### Strain along [0001] under uniaxial stress and the density of LiInTl2Cl6 (P-3m1)

For LiInTl2Cl6 (P-3m1), the aim is a density of 4.19 g/cm³ within 0.01 g/cm³, reached by varying the strain along [0001] under uniaxial stress. The runs use PBE in VASP. Runs can be carried out at -2, -1, 0, +1 and +2 %, and at no other setting.

The first run, at 0 %, gives 4.28 g/cm³. Physical reasoning fixes the next step. The present value is too high, and stretching a crystal usually lowers its density, so the search continues with +2 %, giving 4.20 g/cm³. The target of 4.19 g/cm³ is thereby met within the tolerance, and the search ends after two runs.